# Sc2GeTe2Se2 (Imm2): solving for the pressure at a wanted lattice parameter b

For Sc2GeTe2Se2 (Imm2), I searched for the pressure that gives a lattice parameter b of 5.776 Å within 0.006 Å, using PBE in Quantum ESPRESSO. The setting can only take the values 0, 1, 2, 3 and 4 GPa.

At 0 GPa the result is 5.809 Å.

The value so far is too high. Since pressure usually shortens the lattice parameters, the next setting to try is 1 GPa, which gives 5.776 Å.

This meets the target within the tolerance. Total: two runs.